The aim here is to find the pressure at which the density of CuPt (P4/mmm) comes to 16.016 g/cm³, within 0.030 g/cm³. Each step is an MEAM calculation run in LAMMPS 22 Jul 2025. Calculations are available only at 0, 1.5, 3, 4.5 and 6 GPa, so the answer has to be one of these settings.

The first run, at 0 GPa, gives 15.902 g/cm³. At present the result is too low. We know that pressure raises the density, and this points towards 1.5 GPa. That setting gives 16.033 g/cm³. That is close enough to 16.016 g/cm³, and the search stops after two runs. For the record, interpolating between the runs gives about 1.31 GPa as the setting for exactly 16.016 g/cm³.